The question is which of 15 crystals of space group R-3 has a volume per atom of 10.9 Å³, within 0.3 Å³. I calculate the volume per atom for one candidate at a time with SevenNet-0 in SevenNet 0.13.0. Known beforehand is the mean atomic mass of each candidate, as listed here:

| candidate | mean atomic mass (u) |
|---|---|
| InAgGe2O6 | 46.4 |
| Li8ZrO6 | 16.2 |
| LuAlO3 | 50.0 |
| LiAuF6 | 39.7 |
| Ba2TaBiO6 | 76.1 |
| Na2MgC2O6 | 17.3 |
| LuInO3 | 67.6 |
| ZrCuO3 | 40.6 |
| TiGeO3 | 33.7 |
| LuGaO3 | 58.5 |
| Li2TaPO6 | 32.2 |
| Ba8ZrHfO12 | 70.9 |
| Ba2LaRuO6 | 61.1 |
| Li8SnO6 | 18.0 |
| ZrNiO3 | 39.6 |

Guide for the search: among crystals of space group R-3, earlier results show that a higher mean atomic mass mostly comes with a larger volume per atom.

1. I begin with Ba8ZrHfO12 and obtain a volume per atom of 19.1 Å³.
2. With the result above the target, I go to a lower mean atomic mass and calculate Na2MgC2O6 (17.3 u). It gives 10.9 Å³.

The result is close enough to 10.9 Å³, so this crystal is my answer.